Which of 14 arsenic-doped crystals has a maximum gap near the Fermi level of 1.405 eV, within 0.040 eV? The maximum gap near the Fermi level is calculated for one candidate at a time, with LDA in CP2K. The change in volume per atom of every candidate is known from earlier calculations. We list them below.

| candidate | crystal structure | defect | change in volume (%) |
|---|---|---|---|
| Si7Ge | Pmm2 | As-doped, cell of 32 atoms | -0.289 |
| MoS2 | P6_3/mmc | As-doped, cell of 24 atoms | -0.350 |
| CaCd2P2 | P-3m1 | As-doped, cell of 30 atoms | 0.657 |
| Si2GeC | I-42d | As-doped, cell of 32 atoms | -0.311 |
| Mo2Te3Se | P3m1 | As-doped, cell of 24 atoms | -2.508 |
| Sc2Ge2Te5 | P-3m1 | As-doped, cell of 36 atoms | -1.906 |
| GaP | zinc blende | As-doped, cell of 32 atoms | 0.702 |
| Mo2TeSe3 | P3m1 | As-doped, −1.5% biaxial strain in the (0001) plane, cell of 54 atoms | -0.995 |
| Mo4Te5S3 | Pm | As-doped, cell of 24 atoms | -0.468 |
| Ge2Bi2Te5 | P-3m1 | As-doped, cell of 36 atoms | -1.927 |
| ZnS | zinc blende | As-doped, cell of 32 atoms | 0.874 |
| Mo2Se3S | P3m1 | As-doped, cell of 24 atoms | -0.326 |
| Sn2SeO3 | R-3m | As-doped, cell of 24 atoms | 0.904 |
| Si7Ge3 | Cm | As-doped, cell of 30 atoms | 0.123 |

For arsenic-doped crystals, earlier results link the change in volume per atom and the maximum gap near the Fermi level. A larger change in volume per atom mostly means a larger maximum gap near the Fermi level. The choice of candidates follows this rule.

As-doped Si7Ge is the first candidate. It gives 0.334 eV.

This is too low, so the next candidate has a larger change in volume per atom: As-doped ZnS, with 0.874 %. It gives 1.738 eV.

Joining the last two results by a straight line points to a change in volume per atom near 0.598 %. As-doped CaCd2P2 is nearest among those left, with 0.657 %, and gives 0.790 eV.

A linear estimate from the last two results gives a change in volume per atom of about 0.798 %. The closest remaining candidate is As-doped GaP, at 0.702 %. It gives 1.409 eV.

The value fits the target within the tolerance. The search ends after four runs.